**The formation energy of crystals that contain hafnium: finding a match to a target**

Among 11 crystals that contain hafnium, one with a formation energy of -0.49 eV/atom, within 0.04 eV/atom, is sought. Candidates are calculated one at a time with PBE in VASP. Known values of volume per atom from earlier calculations:

| candidate | structure | volume per atom (Å³) |
|---|---|---|
| Hf2Ti3C2N3 | R3m | 10.8 |
| La2HfTe2N2 | P-6m2 | 23.3 |
| Hf3V2Sn3 | P6_3/mcm | 19.7 |
| HfMn2P | I4_1/amd | 13.3 |
| HfCoP | Pnma | 13.6 |
| Hf2Ta3C5 | R-3m | 11.7 |
| ZrHfSi2Ge2 | C2 | 17.3 |
| ZrHfNb3N5 | Imm2 | 11.2 |
| HfNb4N5 | I4/m | 11.0 |
| Zr2HfNb2N5 | Cm | 11.5 |
| Hf5SiN8 | F-43m | 12.5 |

The choice is guided by earlier results for crystals that contain hafnium: where the volume per atom is larger, the formation energy is mostly higher as well. The first result, for HfMn2P, is -0.77 eV/atom. That is too low, so a crystal with a larger volume per atom comes next: ZrHfSi2Ge2, with 17.3 Å³. It gives -0.50 eV/atom. This is the crystal that was looked for, and the search ends.